Finding the share of Ti replaced by Zr that sets the lattice parameter a of MgTi2O5 (Cmcm)

We seek the share of Ti replaced by Zr that brings the lattice parameter a of MgTi2O5 (Cmcm) to 3.837 Å. The tolerance is 0.020 Å. Calculations use rigid-ion Morse in LAMMPS 22 Jul 2025. Calculations are available only at 0, 25, 50, 75 and 100 %.

Run one uses 100 % and gives 4.054 Å. The search began at an end of the available settings. That result exceeds the target. The next candidate is 75 %, on the only side left. It yields 4.016 Å. The change was in the right direction but too small. We go further, to 50 %, and obtain 3.958 Å.

Still short of the target. A run further on, at 0 %, yields 3.626 Å. A straight line through the last two points meets the target near 32 %. We take 25 %, the nearest setting, which gives 3.830 Å. This value is close enough to 3.837 Å. The search is complete after five runs.